## SiGe (P2_1/m): finding the right biaxial strain in the (001) plane for a target volume per atom

So for SiGe (P2_1/m), we're looking for the biaxial strain in the (001) plane where the volume per atom comes out at 22.0 Å³, within 0.1 Å³. The runs are PBEsol, done in the unnamed code. We can't pick any setting we like. We can run at -2, -1, 0, +1 and +2 %, and only there.

First run: 0 %. Result: 21.3 Å³. Right now we are too low. Here is the physics: stretching a crystal usually gives it more volume. That points to +1 %. The result is 21.6 Å³. Put a straight line through those two points. The target sits at roughly +2.3 %. We run +2 %, the nearest setting, and get 22.0 Å³. That is inside the tolerance. We end the search after three runs.